### Biaxial strain in the (001) plane as a means of setting the mean nearest-neighbour distance of CdTe (zinc blende)

For CdTe (zinc blende), the question is which biaxial strain in the (001) plane brings the mean nearest-neighbour distance to 2.8041 Å, within 0.0009 Å. This is answered by calculations with PET-OMAD-S in UPET. Runs are limited to -1.5, -0.75, 0, +0.75 and +1.5 %, and no intermediate settings are available.

The initial calculation at +0.75 % yields 2.8172 Å. Physically, stretching a crystal usually moves its atoms apart. As the value so far is too high, the next run was made with -0.75 %, which yields 2.8083 Å. A straight line through the last two runs reaches the target at about -1.46 %. The nearest available setting is -1.5 %, which gives 2.8038 Å. The deviation from the target is now within the tolerance. In all, three runs were made.